Using PBE in VASP, we go through 10 crystals of four elements one by one, looking for a formation energy of −0.442 eV/atom within 0.090 eV/atom. We already have the mean nearest-neighbour distance for all candidates from earlier calculations. Here they are:

```
candidate    structure  mean nearest-neighbour distance (Å)
TaNb2VN4           R3m                                 2.16
AlNi12SiGe2     I4/mmm                                 2.50
VNi3Si3Ge           Pm                                 2.36
Li2NbSbO6           R3                                 1.98
ZrTiGe2O6         Amm2                                 1.94
Zn3Pb3TeS5        P3m1                                 2.53
Sc2AlFeO6          R-3                                 1.97
FeNiPdRh          Pmmm                                 2.62
TiAg2MoO6       P4/mmm                                 2.06
Zn2PbSbP          P4mm                                 2.72
```

In earlier results for crystals of four elements, the ones whose mean nearest-neighbour distance is larger mostly have a formation energy that is higher, so the mean nearest-neighbour distance is a useful guide here.

The first candidate is Sc2AlFeO6, and its formation energy comes out as −2.724 eV/atom.

Below the target. FeNiPdRh has a larger mean nearest-neighbour distance, 2.62 Å, and gives −0.039 eV/atom.

The linear estimate from the last two results is a mean nearest-neighbour distance of about 2.52 Å. We take Zn3Pb3TeS5, at 2.53 Å the nearest one left, and get −0.453 eV/atom.

So this is the one, and no further candidates need checking.